We search 11 crystals that contain nitrogen for a longitudinal speed of sound of 7.155 km/s, within 0.200 km/s, running r2SCAN in the unnamed code on a single candidate at each step. From earlier calculations, the volume per atom of every candidate is already known:

```
candidate           volume per atom (Å³)
TiMoN (P3m1)                      12.146
MgSn3C4N8 (R-3m)                  14.707
Zr2HfCN2 (P-3m1)                  12.282
GaIn3N4 (P3m1)                    14.535
AlGa2In3N6 (P3m1)                 13.279
Nb4Si2CN (P-3m1)                  13.817
VN (WC type)                       8.482
Sc4GaN5 (Immm)                    11.021
Ca6AuSiN2 (Fm-3m)                 22.083
Al2InN3 (Cmc2_1)                  11.864
Th2BrN2Cl (P2_1/m)                20.570
```

For crystals that contain nitrogen, earlier results indicate that the volume per atom and the longitudinal speed of sound mostly move in opposite directions. The search therefore picks candidates by their volume per atom.

The search begins with AlGa2In3N6. Its longitudinal speed of sound comes out at 6.511 km/s. This is too low, so the next candidate has a smaller volume per atom: Al2InN3, at 11.864 Å³. It gives 8.121 km/s. The last two results suggest, by a linear estimate, a volume per atom of about 12.713 Å³, so the next candidate is Zr2HfCN2 (12.282 Å³). Its result is 7.275 km/s. The search therefore ends with this crystal as the one sought.